Problem: at which biaxial strain in the (0001) plane does the mean nearest-neighbour distance of ZnCd5Se3S3 (P3m1) reach 2.522 Å, to within 0.001 Å? We answer this with r2SCAN calculations in VASP. Keep in mind that calculations are available only at -1, -0.5, 0, +0.5 and +1 %, so the answer has to be one of these settings.

A first run at 0 % gives 2.531 Å.

So far the result is too high. Recall that stretching a crystal usually moves its atoms apart. Following that, we try −1 % next and obtain 2.523 Å.

The target is met within the tolerance, and the search is complete.